Finding the biaxial strain in the (0001) plane that gives BN (P6_3/mmc) the wanted density

This entry tracks the search for the biaxial strain in the (0001) plane that brings the density of BN (P6_3/mmc) to 2.226 g/cm³, within 0.010 g/cm³, using rev-vdW-DF2 calculations in Quantum ESPRESSO. The available runs cover -1.5, 0, +1.5 and +3 %, and nothing in between or beyond.

At 0 %, the first result is 2.295 g/cm³.

So far the result is too high. We know that stretching a crystal usually lowers its density, so the search moves to +3 %. That run gives 2.154 g/cm³.

From the last two runs, a linear estimate gives roughly +1.5 %. The next run is at +1.5 %, the nearest available, and gives 2.222 g/cm³.

That counts as a match for the target, and the search ends here after three runs.